## Tuning the mean nearest-neighbour distance of AlN (wurtzite) by share of Al replaced by B

This memo records a search for the share of Al replaced by B at which AlN (wurtzite) reaches a mean nearest-neighbour distance of 1.8105 Å, give or take 0.0200 Å. All runs use PBE in the unnamed plane-wave code. Runs are available only at 0, 12.5, 50, 75 and 100 %.

A first calculation at 50 % yields 1.6658 Å.
Too low. A single run gives no direction, so I added a run at 0 % and got 1.9025 Å.
A linear estimate from the last two points puts the target near 19 %. I ran the closest setting, 12.5 %, and got 1.8003 Å.
That is within tolerance, so I stopped there.